### Search among crystals of space group R-3m for a target minimum direct gap

Which of 12 crystals of space group R-3m has a minimum direct gap of 9.999 eV, within 0.300 eV? The search answers this by calculating one candidate at a time with G0W0@PBE in VASP. Before these calculations, all structures were relaxed with LDA.

The table below lists the known mean atomic mass of each candidate.

```
candidate  mean atomic mass (u)
LiAlTe2                      72
MgZnO2                       30
LaAgO2                       70
GaP                          50
CsICl2                       83
NaBiF4                       51
NaInF4                       36
ScInN2                       47
Mg3ZnO4                      25
NaTlF4                       51
AgBiF4                       65
LiAlO2                       16
```

Within crystals of space group R-3m, the minimum direct gap is mostly smaller where the mean atomic mass is higher. This rule from earlier results directs the search. The search starts with CsICl2. The result is 4.777 eV. The target is higher than this. A lower mean atomic mass is needed. NaInF4, with 36 u, yields 8.157 eV. This is below the target. The next crystal is Mg3ZnO4, whose mean atomic mass of 25 u is lower. It gives 5.866 eV. The result for Mg3ZnO4 moved away from the target, against the rule of thumb. So the mean atomic mass is not all that counts. The search goes on. To bring the value up, the next candidate is LiAlO2, whose mean atomic mass is lower at 16 u. The result is 9.820 eV. The tolerance is met. The search ends after four runs.